Finding a crystal with a set minimum direct gap among crystals that contain strontium

The goal is a minimum direct gap of 3.560 eV, to within 0.090 eV, among 12 crystals that contain strontium. Candidates are calculated one after another with WC in SIESTA. Earlier calculations give the following formation energies for the candidates.

| candidate | structure | formation energy (eV/atom) |
|---|---|---|
| Sr2ZrTiO6 | Amm2 | -3.435 |
| BaSrZr2O6 | I-42m | -3.521 |
| BaSrZr2O6 | Fm-3m | -3.493 |
| SrHfO3 | cubic perovskite | -3.547 |
| SrLi4N2 | I4_1/amd | -0.649 |
| Sr2AsBr | R-3m | -1.796 |
| BaSrTi2O6 | Amm2 | -3.368 |
| Sr2HfTiO6 | Amm2 | -3.486 |
| BaSrHf2O6 | Fm-3m | -3.581 |
| Sr2ScTaO6 | Pmm2 | -3.456 |
| Sr2Cl2O | Cmmm | -2.780 |
| BaSrHfTiO6 | Pmmm | -3.486 |

The formation energy serves as a guide here, since earlier results for crystals that contain strontium show that a higher formation energy mostly comes with a smaller minimum direct gap. First run: BaSrZr2O6 (I-42m), giving 3.448 eV. Below the target. Next is BaSrHf2O6, whose formation energy is lower at -3.581 eV/atom, with a result of 3.558 eV. It meets the target 3.560 eV, and the search ends with this crystal.